To identify which of 8 films with (10-10) faces that contain germanium has a work function of 4.403 eV within 0.030 eV, we compute the work function of individual candidates sequentially with r2SCAN in the unnamed code. Previously calculated values of the mean nearest-neighbour distance are available for all candidates and are reported in the table that follows.

| candidate | crystal structure | film | mean nearest-neighbour distance (Å) |
|---|---|---|---|
| TiPdGe(10-10) | P-62m | 13.2 Å | 2.547 |
| Cu3Ge(10-10) | P6_3/mmc | 13.6 Å | 2.534 |
| Si3Ge6SnPb2(10-10) | P31m | 12.4 Å | 2.493 |
| Fe2Co3Ge(10-10) | P-3m1 | 6.9 Å | 2.391 |
| ScAgGe(10-10) | P-62m | 15.7 Å | 2.689 |
| Zr6GeBi2(10-10) | P-62m | 19.8 Å | 2.857 |
| Zr3Ti3SiGe2(10-10) | P-62m | 18.2 Å | 2.665 |
| CuAuGeSn(10-10) | – | 7 Å, Ge at the surface | 2.558 |

Earlier results for films with (10-10) faces that contain germanium show that those with a larger mean nearest-neighbour distance mostly have a smaller work function. This tendency guides the choice of candidates.

1. For the first candidate, ScAgGe(10-10), the calculation yields 4.163 eV.
2. This result is too low, so a crystal with a smaller mean nearest-neighbour distance is chosen next: TiPdGe(10-10), with a mean nearest-neighbour distance of 2.547 Å. It gives 4.391 eV.

Accordingly, this is the crystal in question, and the search ends here.